The objective is a volume per atom of 11.963 Å³ for Co2NiPt (P4/mmm), to within 0.020 Å³, by adjusting the biaxial strain in the (001) plane. Each run is a PET-OMat-S calculation in UPET 0.3.1. Only the following settings can be evaluated: -2.4, -1.6, -0.8 and 0 %.

At 0 %, the initial run gives 12.185 Å³.

With the result too high, the next setting is chosen on the side indicated by physics: stretching a crystal usually gives it more volume. The run at -0.8 % returns 12.078 Å³.

Drawing a straight line through the two most recent results gives an estimate of about -1.66 %. At -1.6 %, the nearest setting available, the value is 11.965 Å³.

This is within the tolerance of the target, and the search ends.